**Which pressure sets the lattice parameter b of Al5GaAs6 (Pmm2) to a given value**

Calculations with PET-OMat-S in UPET were used to find the pressure at which the lattice parameter b of Al5GaAs6 (Pmm2) is 12.116 Å, within 0.006 Å. There are no runs outside 0, 0.5, 1 and 2 GPa, so intermediate settings cannot be checked.

First run, at 0 GPa: 12.173 Å. Current result: too high. Pressure usually shortens the lattice parameters, so the correction points one way, and 0.5 GPa is the next run. It gives 12.143 Å. Fitting a line through the last two results puts the target near 0.95 GPa. I ran the nearest setting, 1 GPa: 12.114 Å. That is within the tolerance of the target, so the search stops here after three runs.